For Zr2Ti3N5 (C2/m), the pressure is sought at which the lattice parameter b amounts to 3.1124 Å, with a tolerance of 0.0009 Å. Calculations with MACE-MPA-0 in MACE serve to find it. The settings open to calculation are restricted to 0, 1.5, 3 and 4.5 GPa.

The starting point is 0 GPa, for which 3.1186 Å is found. The value obtained so far is too high. Since pressure usually shortens the lattice parameters, the next run is made at 3 GPa, which gives 3.1069 Å. If the last two runs are joined by a straight line, the target is reached at about 1.6 GPa. The nearest setting that can be used is 1.5 GPa, where the value is 3.1126 Å. The target is thus met at 1.5 GPa, with 3.1126 Å, after three runs.